**Searching crystals that contain tin for a target effective electron mass**

One candidate at a time, PBEsol calculations in VASP give the effective electron mass of 14 crystals that contain tin, until one reaches 0.963 mₑ within 0.030 mₑ. Known from earlier work, the minimum direct gap of each candidate is shown below.

| candidate | structure | minimum direct gap (eV) |
|---|---|---|
| Ga8GeSnO16 | P-1 | 2.2 |
| Ba2Zr3SnO9 | P4/mmm | 3.1 |
| SnBrCl | Cmmm | 1.8 |
| Li2SnTeO6 | R3 | 2.1 |
| Ge2SnO6 | C2 | 2.7 |
| SnSiO4 | P2_1/c | 2.1 |
| K2GeSnO4 | C2 | 2.6 |
| Zn3SnO4 | Imm2 | 1.9 |
| BaTi2SnO7 | Imma | 1.1 |
| Sn2O3 | P2_1/c | 1.4 |
| Zr2SnPbO6 | R3m | 2.6 |
| CsKSn2Cl6 | P4/mmm | 0.5 |
| SnO2 | C2 | 2.4 |
| Sn3N4 | I-43d | 0.3 |

Earlier results for crystals that contain tin show that those with a larger minimum direct gap mostly have a larger effective electron mass. This guides the choice among the candidates.

1. First comes Ge2SnO6, whose effective electron mass is 0.383 mₑ.
2. The result is below the target. We turn to Ba2Zr3SnO9, whose minimum direct gap is larger at 3.1 eV, and obtain 0.969 mₑ.

Its value matches the target of 0.963 mₑ within the tolerance, so this is the crystal the search looked for.